Target: a band gap of 1.279 eV, within 0.200 eV, among 11 crystals with the wurtzite structure. Each candidate is calculated with WC in FLEUR MaX-R8.1, one after the other. A prior relaxation with PBEsol provided the crystal structures for these calculations.

Each candidate's mean atomic mass is available in advance and appears in the table below.

<table>
<tr><th>candidate</th><th>mean atomic mass (u)</th></tr>
<tr><td>AlP</td><td>28.98</td></tr>
<tr><td>SiGe</td><td>50.36</td></tr>
<tr><td>MoN</td><td>54.98</td></tr>
<tr><td>LiCl</td><td>21.20</td></tr>
<tr><td>AgCl</td><td>71.66</td></tr>
<tr><td>GaP</td><td>50.35</td></tr>
<tr><td>GaN</td><td>41.87</td></tr>
<tr><td>InN</td><td>64.41</td></tr>
<tr><td>MgTe</td><td>75.95</td></tr>
<tr><td>BN</td><td>12.41</td></tr>
<tr><td>AlN</td><td>20.49</td></tr>
</table>

Among crystals with the wurtzite structure, a higher mean atomic mass mostly goes with a smaller band gap, according to earlier results. This guides the choice of candidates. Calculation of LiCl comes first and gives 5.880 eV. Since the value is above the target, a crystal with a higher mean atomic mass is chosen next. This is AgCl, at 71.66 u, and it gives 1.058 eV. The last two results define a straight line that meets the target at a mean atomic mass of about 69.35 u. The nearest remaining candidate, InN at 64.41 u, yields 0.000 eV. For InN, the result moved the wrong way. The mean atomic mass is therefore not the only factor, and the search continues. With the value too low, GaP follows, with a lower mean atomic mass of 50.35 u. It yields 1.282 eV. This crystal meets the target of 1.279 eV, found after four runs.